Which of the crystals of space group P-3m1 reaches a target volume per atom

The aim is to find, among 9 crystals of space group P-3m1, a crystal with a volume per atom of 20.768 Å³ within 0.500 Å³. Candidates are calculated one after another with PET-OMat-S in UPET.

For every candidate, the mean atomic mass is known in advance and given below.

| candidate | mean atomic mass (u) |
|---|---|
| In2Cu9Sn | 77 |
| MnCrCo2Ge2 | 62 |
| CdPb2Te3 | 152 |
| NaLi2LaSb2 | 70 |
| TiAl2Ru3 | 68 |
| MgAl2Ge2 | 45 |
| Ti4Al2CN | 34 |
| YScAl2O6 | 28 |
| Cu2AuBi3 | 159 |

Among crystals of space group P-3m1, a higher mean atomic mass mostly goes with a larger volume per atom, according to earlier results. The search uses this to choose the next candidate.

Calculating Ti4Al2CN first gives a volume per atom of 13.645 Å³.

The value falls short of the target, so the next choice is In2Cu9Sn, whose mean atomic mass is higher at 77 u. Its result is 14.359 Å³.

Since the value is too low, we turn to CdPb2Te3, with a higher mean atomic mass of 152 u. The result is 33.181 Å³.

No match was found. The expected mean atomic mass lies between 77 u and 152 u, based on the results collected and on the rule that steered the search. None of the candidates not yet tried falls inside this interval. The one that came closest was In2Cu9Sn, with 14.359 Å³.